The question was which of these 10 crystals of four elements reaches a bulk modulus of 162.53 GPa, give or take 5.00 GPa. I worked through them one by one with PET-OMat-S in UPET 0.3.1.

Here is the volume per atom for each candidate, taken from earlier calculations:

```
candidate    structure  volume per atom (Å³)
Al3Ga4InSb8         Pm                  30.9
TiAl2BiO6           R3                  10.6
FeCuAuPt          Pmm2                  14.5
Si8GeSn2C           Cm                  22.3
In3Cu3AgSn        Pmm2                  19.3
ZnCd2HgSe4          Cm                  28.4
Cd6TeSe4S         P3m1                  30.3
Co3CuAg2Sn2       Pmm2                  15.3
ScAlSb2O6         C2/m                  12.9
ZrMo2CN2        I4/mmm                  11.0
```

From what we already know about crystals of four elements, a lower bulk modulus usually comes with a larger volume per atom. That guided the next pick.

First up was Co3CuAg2Sn2, at 110.01 GPa. Too low. Next I took TiAl2BiO6, whose volume per atom is smaller (10.6 Å³), and got 161.91 GPa. That makes this the crystal I was after, matching 162.53 GPa closely enough.